Using WC in Quantum ESPRESSO 7.5, we vary the share of Zn replaced by Mg for ZnCdO2 (Cm) until its band gap comes to 0.435 eV, within 0.040 eV. We took the structures as relaxed with r2SCAN and did not relax them again. Runs are possible only at the following settings: 0, 25, 50, 75 and 100 %.

The first run, at 100 %, gives 0.894 eV.

Since the first run already used a setting at the edge of the range and gave too high a value, only one direction is left. The run with 50 % gives 0.439 eV. This is within the tolerance, so the search ends here.